Which of 11 crystals of space group R3 that contain chlorine has a density of 3.17 g/cm³, within 0.05 g/cm³? The density is calculated with rev-vdW-DF2 in VASP, one candidate at a time. The table lists the mean atomic mass of each candidate, which is already known.

```
candidate   mean atomic mass (u)
ScFeCl6                       39
CrAlCl6                       36
NiSnCl6                       49
TiPbCl6                       58
MnSnCl6                       48
MnGeCl6                       43
LiTaAuCl6                     66
TiNiCl6                       40
MnCrBr3Cl3                    57
CrCoCl6                       40
ScAlCl6                       36
```

Guiding the choice here is a trend from earlier results for crystals of space group R3 that contain chlorine, in which a higher mean atomic mass mostly comes with a higher density.

NiSnCl6 is the first candidate. Its density is 3.42 g/cm³. MnGeCl6 follows, as its mean atomic mass of 43 u is lower and the last result was too high. The result is 3.00 g/cm³. Using a straight line through the last two results, the target mean atomic mass is about 45 u. Among the remaining candidates MnSnCl6 is closest, at 48 u, and yields 3.18 g/cm³. That value lies within the tolerance, and the search among crystals ends here after three runs.